**A target effective electron mass among crystals of three elements**

Which of 10 crystals of three elements has an effective electron mass of 0.420 mₑ, within 0.040 mₑ? Candidates are calculated one at a time, using LAK in VASP 6.6.1. Before these calculations, each structure was relaxed with PBE.

Each candidate has a minimum direct gap from earlier calculations. These are listed below.

```
candidate,structure,minimum direct gap (eV)
AgBF4,Cmcm,3.5
ScIn3O6,R3,3.0
GeSn2N4,Pm,0.8
Si3Pb2C5,C2,2.5
TiSiO4,C2,4.2
Si4SnC5,R3m,3.2
Na3BrCl2,P-6m2,4.6
Cu4SnAs10,R3m,0.7
Zr3Hf2O10,R-3m,4.3
CuBF4,Cmcm,2.4
```

Earlier results cover crystals of three elements. In these, the effective electron mass is mostly larger where the minimum direct gap is larger. The search uses this as a guide. The opening candidate, GeSn2N4, yields 0.160 mₑ. That is too low. The next candidate has a larger minimum direct gap: Si3Pb2C5, at 2.5 eV. It gives 0.339 mₑ. Linear estimate for the minimum direct gap: about 3.3 eV. Nearest remaining candidate: Si4SnC5, at 3.2 eV. Result: 0.404 mₑ. This is the crystal sought. The search ends.